We are looking for an electronic permittivity of 3.76, within 0.06, among 12 crystals that contain oxygen. The electronic permittivity is calculated for one crystal at a time, with PBEsol+D3(BJ) in VASP. A relaxation with r2SCAN provided the crystal structures for these calculations.

From earlier calculations we already know the band gap of every candidate:

| candidate | band gap (eV) |
|---|---|
| AlCuO2 (P6_3/mmc) | 1.956 |
| SrBi2O6 (P-31m) | 1.319 |
| MgAl2O4 (spinel) | 5.287 |
| KBrO3 (R3m) | 3.747 |
| Ca2SiO4 (I4/mmm) | 4.243 |
| SrSiO3 (cubic perovskite) | 2.873 |
| Al3GaO6 (R-3) | 4.862 |
| MgZnO2 (Pmc2_1) | 2.031 |
| Sr2SiGeO6 (Fm-3m) | 1.315 |
| Al2O3 (R-3c) | 6.145 |
| Al3InO6 (R-3) | 3.774 |
| K2BrClO6 (R3m) | 4.392 |

To choose the next candidate, we use a trend from earlier results for crystals that contain oxygen: where the band gap is larger, the electronic permittivity is mostly lower.

The first candidate is SrBi2O6. Its electronic permittivity comes out as 4.31.

Since the result exceeds the target, the next candidate has a larger band gap. This is MgZnO2 (2.031 eV), which gives 3.72.

This crystal meets the target, and we have found it after two runs.